I looked for a crystal among 8 crystals that contain phosphorus with an elastic constant C44 of 38.92 GPa, give or take 1.00 GPa. Each candidate was calculated in turn with RPBE in SIESTA. From earlier calculations I have the volume per atom for every candidate:

```
candidate	volume per atom (Å³)
In2AsP (P3m1)	29.14
AlGaInP3 (P3m1)	23.40
GaP (wurtzite)	21.78
In4AsP3 (P-43m)	28.26
B2PN (P3m1)	9.01
RbPb2PBr2 (P-6m2)	35.54
Al2PN (P3m1)	15.56
YPbPS (P4/mmm)	25.50
```

I chose the next candidate using a trend from earlier results for crystals that contain phosphorus: where the volume per atom is larger, the elastic constant C44 is mostly lower.

For Al2PN, the first one I calculated, the elastic constant C44 is 51.43 GPa. To bring the value down I chose GaP, with a larger volume per atom (21.78 Å³). It gives 39.06 GPa. That matches the target of 38.92 GPa within the tolerance, so this crystal is the one, found after two runs.